Question: at which pressure does CdTe (wurtzite) reach a band gap of 0.88 eV, to within 0.02 eV? The answer comes from rev-vdW-DF2 calculations run in CP2K. Keep in mind that results exist only at 0, 1.5, 3, 4.5 and 6 GPa.

A first calculation at 0 GPa comes out at 0.51 eV. At the end of the range, the first run gave a value that is too low. That leaves settings on one side only. Next is 3 GPa, which gives 0.72 eV. Right direction, too small a step. A run further along, at 4.5 GPa, comes out at 0.80 eV. From the last two runs, a linear estimate gives roughly 6.0 GPa. The next run is at 6 GPa, the nearest available, and gives 0.88 eV. That is within the tolerance, so the search stops here.